At which share of Cl replaced by Br does the lattice parameter b of YTaCl8 (P2) come to 7.68 Å, within 0.02 Å? I tried to answer this with PET-OMat-S+D3(BJ) calculations in UPET. The settings available to me were limited to 0, 25, 62.5, 87.5 and 100 %.

At 100 %, the result is 7.81 Å. At the edge of the available range, the first setting gives a value above the target. The search is thus restricted to one side. Setting 87.5 % is tried next and yields 7.80 Å.

Right direction, not far enough. The next run, at 25 %, gives 7.55 Å. Drawing a straight line through the last two results, I expect the target near 57 %. I ran the closest available setting, 62.5 %, and got 7.68 Å. That is close enough to the target of 7.68 Å, so the search ends after four runs.